A target effective electron mass among crystals that contain aluminium

The task is to find, among 10 crystals that contain aluminium, a crystal whose effective electron mass is 0.54 mₑ to within 0.02 mₑ. I run r2SCAN calculations in VASP for one candidate after another. Before these calculations, I relaxed the crystal structures with PBE+D3(BJ).

From earlier calculations I already know the band gap of each candidate:

```
candidate          band gap (eV)
Al4SeS3 (P-6m2)              1.6
AlGa2InS4 (P3m1)             1.3
AlSbTeSe2 (R3m)              0.4
Al3B5N8 (Imm2)               2.1
AlCl3 (C2/m)                 5.8
MgAl2SiO6 (P-3m1)            2.1
AlB2PN2 (Cm)                 0.9
AlInAg2Cl8 (P-1)             2.3
AlGa2InTe4 (P3m1)            0.5
Al4SeS3 (P-3m1)              1.6
```

For crystals that contain aluminium, earlier results suggest that the effective electron mass is mostly larger where the band gap is larger. I let this guide the search.

The first candidate is AlCl3. Its effective electron mass comes out as 1.00 mₑ. Since the value is too high, I choose a crystal with a smaller band gap, namely AlInAg2Cl8 at 2.3 eV. Its result is 0.61 mₑ. To bring the value down, I go to a crystal with a smaller band gap: Al4SeS3 (P-6m2) (1.6 eV). It gives 0.53 mₑ. This crystal meets the requirement, so no further candidates need to be checked.